This search goes through 11 crystals that contain nitrogen looking for a minimum direct gap of 3.044 eV (tolerance 0.100 eV). Each candidate is calculated on its own, using SCAN in VASP. All geometries had been relaxed with rev-vdW-DF2 before this step. The candidates with their known mean atomic mass:

```
candidate,mean atomic mass (u)
AlBN2 (Pmma),16
AlBN2 (P-6m2),16
BN (P6_3/mmc),12
AlBN2 (P3m1),16
InB7N8 (Cmm2),19
B6PN5 (P-62m),14
BSbN2 (P-3m1),40
BN (P-6m2),12
AlB7N8 (Amm2),13
B6SbN5 (P-62m),21
AlB2N3 (R-3c),15
```

Earlier results for crystals that contain nitrogen show that those with a higher mean atomic mass mostly have a smaller minimum direct gap, which helps pick the next candidate.

We started with AlBN2 (P3m1). Its minimum direct gap comes out at 3.237 eV. The last result is above the target, so the search moves to a higher mean atomic mass. InB7N8, with 19 u, gives 3.029 eV. So this crystal is the one the search was after. Done after two runs.